Task: find the pressure that gives InNi2Bi (P4mm) a lattice parameter a of 3.51 Å, within 0.01 Å. The answer comes from PBEsol calculations done in the unnamed code. The search is limited to the settings 0, 4, 8, 12 and 16 GPa, since runs are possible there and nowhere else.

Starting at 0 GPa, the calculation gives 3.59 Å. The current result is too high, and pressure usually shortens the lattice parameters. The search therefore continues with 8 GPa, which gives 3.51 Å. That lies within the tolerance around the target of 3.51 Å. The search stops here.